Here we search 12 crystals of space group I-4m2 for a lattice parameter a of 3.167 Å. The tolerance is 0.040 Å. We calculate one candidate after the other with PBE+D3(BJ) in GPAW.

The table below gives the known mean atomic mass of each candidate.

\begin{tabular}{lr}
\hline
candidate & mean atomic mass (u) \\
\hline
Pb2CO2 & 91.68 \\
Sn2CO2 & 56.29 \\
In3SbP2 & 88.03 \\
Ge2CO2 & 37.85 \\
Si2CO2 & 20.04 \\
Al2GaN3 & 27.62 \\
SiSn2O2 & 59.50 \\
Al3As2P & 43.63 \\
Al2GaAs3 & 58.08 \\
AlIn2As3 & 80.23 \\
ZnHg2SeS2 & 101.61 \\
Al3SbAs2 & 58.76 \\
\hline
\end{tabular}

To choose, we use what earlier results show for crystals of space group I-4m2. Those with a higher mean atomic mass mostly have a larger lattice parameter a as well. We begin with Sn2CO2 and get 3.498 Å. Too high. The next candidate should have a lower mean atomic mass. We choose Ge2CO2, whose mean atomic mass is 37.85 u, and get 3.139 Å. That is close enough to 3.167 Å. This crystal is the one we wanted.